For Li2GaRh (F-43m), which share of Ga replaced by Al gives a lattice parameter a of 5.9432 Å, to within 0.0008 Å? Calculations with r2SCAN, run in VASP, will tell us. Calculations can only be run at the following settings: 0, 25, 50, 75 and 100 %.

We start at 75 %, which gives 5.9503 Å. This is too high. With only one run it is not clear which way to go, so a second run is made at 50 %. It gives 5.9474 Å.

A straight line through the last two runs reaches the target at about 14 %. The nearest available setting is 25 %, which gives 5.9433 Å. As this falls within the tolerance, we stop the search, having made three runs in total.